For Zr3HfS8 (I-42m), the aim is a lattice parameter a of 6.144 Å, within 0.001 Å, by adjusting the pressure. Each run is calculated with PBEsol in the unnamed code. Runs could be performed at 0, 0.5, 1 and 1.5 GPa and at no other settings.

The first run, at 0 GPa, gives 6.172 Å.

The value so far is too high. Since pressure usually shortens the lattice parameters, the next setting is 0.5 GPa, which gives 6.163 Å.

Drawn through the last two runs, a straight line meets the target at about 1.56 GPa. The next run is at 1.5 GPa, the nearest setting, and gives 6.144 Å.

This falls within the tolerance, which concludes the search.